The goal is the pressure at which Rb2AgPO4 (P2_1/m) has a lattice parameter b of 5.6596 Å, to within 0.0200 Å. Runs use PBEsol in VASP 6.6.1. Only the settings 0, 3, 6 and 9 GPa are available for runs.

A first run at 0 GPa yields 5.8004 Å.

The current result is too high, and pressure usually shortens the lattice parameters. The search therefore moves to 6 GPa and obtains 5.5300 Å.

A straight line through the last two runs reaches the target at about 3.1 GPa. The nearest available setting is 3 GPa, which gives 5.6495 Å.

That is close enough to the target of 5.6596 Å, and no further runs are needed.